A search of crystals that contain magnesium for a prescribed band gap

Calculations with TASK in GPAW are used to find, among 8 crystals that contain magnesium, one with a band gap of 1.75 eV within 0.20 eV. Each calculation treats a single candidate. The geometries on which these values rest were obtained by relaxation with r2SCAN. Known values of the mean atomic mass for the candidates are as follows.

```json
[
  {"candidate": "Mg3ZnO4 (Cmmm)", "mean atomic mass (u)": 25.29},
  {"candidate": "MgSiP2 (I-42d)", "mean atomic mass (u)": 28.58},
  {"candidate": "MgAg2SnS4 (I-42m)", "mean atomic mass (u)": 60.87},
  {"candidate": "MgAg2SnSe4 (I-42m)", "mean atomic mass (u)": 84.33},
  {"candidate": "Mg2AgSb (Heusler)", "mean atomic mass (u)": 69.56},
  {"candidate": "Mg4SeO3 (Pm-3m)", "mean atomic mass (u)": 28.02},
  {"candidate": "MgAg2SnTe4 (I-42m)", "mean atomic mass (u)": 108.64},
  {"candidate": "KMgSb (P4/nmm)", "mean atomic mass (u)": 61.72}
]
```

Within crystals that contain magnesium, those with a higher mean atomic mass have in earlier results mostly shown a smaller band gap. The next candidate is chosen with this in mind.

The first candidate is MgAg2SnSe4, whose band gap comes out as 1.08 eV.

The result falls short of the target. The next candidate is therefore Mg2AgSb, whose mean atomic mass is lower at 69.56 u. Its result is 0.00 eV.

Against the expected tendency, Mg2AgSb lies further from the target than the previous candidate. The mean atomic mass is thus not the only factor, and the search goes on. Since the value is too low, the search moves to a lower mean atomic mass and takes MgAg2SnS4 (60.87 u), which yields 1.67 eV.

With this result the search among the crystals is complete, after three runs.